The aim here is to find the strain along [0001] under uniaxial stress at which the volume per atom of VAlC2 (P3m1) reaches 10.502 Å³, within 0.010 Å³. This is done with calculations using PBEsol in VASP. It should be kept in mind that runs are possible only at -2, -1, 0, +1 and +2 %.

A first run is made at −1 %, and it gives 10.380 Å³.

Because stretching a crystal usually gives it more volume, and the value at this point is too low, it makes sense to move to +1 %. This run gave 10.500 Å³. With this value inside the tolerance, the search is finished.